The question for SiGeN2O (P2_1) is which biaxial strain in the (100) plane puts its band gap at 3.956 eV, allowing 0.020 eV either way. We find out with PBE calculations in CP2K. The geometries were not relaxed in this step, but earlier with PBEsol. Only the settings -1, 0, +1 and +2 % were available for the calculations.

The search begins at 0 %, with a result of 3.851 eV. That is too low, and one run does not tell us which way to go, so a second run follows at +1 %. It gives 3.698 eV. A linear estimate from the last two runs puts the target near -0.7 %, so we run at -1 %, the closest setting available, and get 3.956 eV. That is close enough to the target of 3.956 eV, and the search stops after three runs.

Below is the full list of runs from this part of the work, in chronological order.

| strain (%) | band gap (eV) |
|---|---|
| 0 | 3.851 |
| 1 | 3.698 |
| -1 | 3.956 |